Search over thickness of a film with (001) faces for the surface energy of PdAs2 (C2/c)

The question was at which thickness of a film with (001) faces the surface energy of PdAs2 (C2/c) reached 1.455 J/m², within 0.006 J/m². It was answered with LDA calculations in Quantum ESPRESSO. Runs were available for 5.3, 8, 10.6 and 13.3 Å, and only for these.

At 10.6 Å, the starting point, the result was 1.441 J/m². A second run was made at 8 Å, because the value was too low and one run did not show the direction. This run gave 1.416 J/m².

The step had moved away from the target. The next run was therefore at 13.3 Å, on the other side, and gave 1.455 J/m². This was within the tolerance, and the search ended after three runs.